## Effect of pressure on the volume per atom of ZrHf2Pb3O9 (P4/mmm), with a target value in view

I search for the pressure that brings the volume per atom of ZrHf2Pb3O9 (P4/mmm) to 13.781 Å³ ± 0.040 Å³, calculating with PET-MAD-S 1.6 in UPET. I can run calculations only at the following settings: 0, 2.5, 5 and 10 GPa.

My first run is at 10 GPa. It gives 13.463 Å³. Result so far: too low. It is known that pressure lowers the volume per atom, which points to 5 GPa. That run gives 13.795 Å³. That is within the tolerance, so the search ends here.